Goal: among 14 crystals of space group P4/mmm, find one with a density of states near the Fermi level of 0.182 states/eV per atom (tolerance 0.030 states/eV per atom). Each candidate is calculated separately in SIESTA at the RPBE level.

Listed below is the mean atomic mass of every candidate, known in advance.

```
candidate,mean atomic mass (u)
GaInS2,62
Zr4Cu3Ir,93
IrW,188
Nb4Cu3Ir,94
MnFePt6,160
Ca2AlAuO4,46
Zr2HfTiN4,58
GaInSe2,86
Zr2TiTaN4,58
Ca2GaAuO4,51
GaInTe2,110
AgAu,152
Al2Ir,82
TaRu,141
```

Earlier results for crystals of space group P4/mmm show that those with a higher mean atomic mass mostly have a higher density of states near the Fermi level. This guides the choice.

Beginning with AgAu gives 0.257 states/eV per atom. The result is above target. Next comes GaInTe2, whose mean atomic mass is lower at 110 u, and it gives 0.502 states/eV per atom. The result for GaInTe2 moved away from the target, against the rule of thumb. So the mean atomic mass is not all that counts. To bring the value down, Zr2HfTiN4 is chosen (mean atomic mass 58 u, lower). Result: 0.403 states/eV per atom. Since the value is too high, a crystal with a lower mean atomic mass is chosen next. This is Ca2AlAuO4, with 46 u, and it gives 0.189 states/eV per atom. This crystal fits the target, and the search ends after four runs.